# Finding the biaxial strain in the (010) plane at which AlGaInN3 (Cm) reaches a given effective hole mass

We want to find the biaxial strain in the (010) plane that brings the effective hole mass of AlGaInN3 (Cm) to 0.50 mₑ, with a tolerance of 0.01 mₑ, using revPBE calculations in SIESTA. The calculations were done on structures relaxed beforehand with a separate method, PBE. The setting cannot be varied freely here, because results can be obtained at -1.2, 0, +1.2 and +2.4 % and at no other values.

Our first run is made at -1.2 %, and it gives 0.58 mₑ. The first run sat at the very edge of the available settings, and its value came out too high. That leaves only one direction in which to move, so the next run uses +1.2 %. The result is 0.45 mₑ. From a linear estimate through the last two runs, the target should lie near +0.3 %. The closest setting on offer is 0 %, which gives 0.50 mₑ. That is close enough to 0.50 mₑ to meet the tolerance, and the search is therefore finished.